### Screening crystals that contain germanium for a target formation energy

For 9 crystals that contain germanium, the formation energy is calculated with PET-OMat-S in UPET, candidate by candidate, until one reaches -0.5784 eV/atom within 0.0500 eV/atom. The following table lists the mean nearest-neighbour distance for each candidate, taken from earlier calculations.

```
candidate           mean nearest-neighbour distance (Å)
ZrCo5PtGe6 (Cmm2)                                  2.47
CoPd3Si2Ge2 (P4mm)                                 2.49
Ge3Sn (P6_3mc)                                     2.56
MoGe2C3 (P6_3mc)                                   2.00
Ti3NbSi2Ge2 (Pmmm)                                 2.62
Y2GeTe4 (I-4m2)                                    3.05
CoPt3Si3Ge (Pm)                                    2.38
Ca3GeP (Pm-3m)                                     2.92
Mo3Ge5Sn2 (I-4m2)                                  2.55
```

In crystals that contain germanium, the formation energy is mostly lower when the mean nearest-neighbour distance is larger, as earlier results show. The search uses this trend to pick candidates.

For Ti3NbSi2Ge2, the first candidate, the result is -0.4326 eV/atom.

Since the value is above the target, a crystal with a larger mean nearest-neighbour distance is chosen next. This is Ca3GeP, at 2.92 Å, and it gives -0.5954 eV/atom.

That is within the tolerance, which ends the search with this crystal.